The aim here is to find the biaxial strain in the (001) plane that gives NbAlPb2O6 (Pmm2) a band gap of 1.598 eV within 0.030 eV. All calculations were done with LDA in GPAW. Only -1.5, -0.75, 0, +0.75 and +1.5 % can be used as settings.

Starting at +0.75 %, I obtain 1.065 eV.

Because the result is too low and a single point gives no direction, the next run was at +1.5 %. It yields 1.025 eV.

The change went the wrong way. Turning to the other side, at -0.75 %, gives 1.417 eV.

A linear estimate from the last two points gives about -1.79 %, so I chose the nearest available setting, -1.5 %. This yields 1.615 eV.

This falls within the tolerance, which ends the search after four runs.